For MnCo4Ni3 (P-4m2), the biaxial strain in the (100) plane is sought at which the density equals 8.585 g/cm³ within 0.010 g/cm³. The search uses MEAM as implemented in LAMMPS. Only the settings -1.6, -0.8, 0, +0.8 and +1.6 % are available for these runs.

The search begins at 0 %, where the value is 8.704 g/cm³.

The value so far is too high. Since stretching a crystal usually lowers its density, the next setting lies on the side this indicates, and +0.8 % gives 8.646 g/cm³.

A straight line through the last two runs reaches the target at about +1.64 %. The nearest available setting is +1.6 %, which gives 8.589 g/cm³.

This is within tolerance of the target, so the search ends here.